**Screening single layers by electron affinity**

We look for an electron affinity of 4.970 eV, within 0.070 eV, among 12 single layers. One crystal is calculated at a time. The method is PW91, and the program is GPAW. Geometries were taken from a PBEsol relaxation done beforehand.

The following values of the band gap were calculated earlier. There is one per candidate.

```
candidate   band gap (eV)
BiSb3Se6              0.6
WMoS4                 1.8
ZrSeS                 0.4
SnSO4                 4.4
Hf4TeSe3S4            0.4
BiSb3Te6              0.8
GaIn2S3               2.1
Ti2Se3S               0.4
BiSb3S6               0.7
AgBiCl4               1.5
NaBiCl4               2.8
GaS                   2.6
```

The choice of candidate relies on earlier results for single layers. In those results, the electron affinity is mostly smaller where the band gap is larger. First, GaIn2S3 is calculated. It gives 4.250 eV. The value falls short of the target. The search moves to a smaller band gap. BiSb3Te6 has 0.8 eV and gives 4.302 eV. The value is too low. The next crystal, ZrSeS, has a smaller band gap of 0.4 eV. The result is 5.391 eV. From a straight line through the last two results, the band gap should be about 0.6 eV. BiSb3Se6, with 0.6 eV, is the nearest one left. It gives 4.932 eV. This matches the target of 4.970 eV within the tolerance. The search ends with this crystal.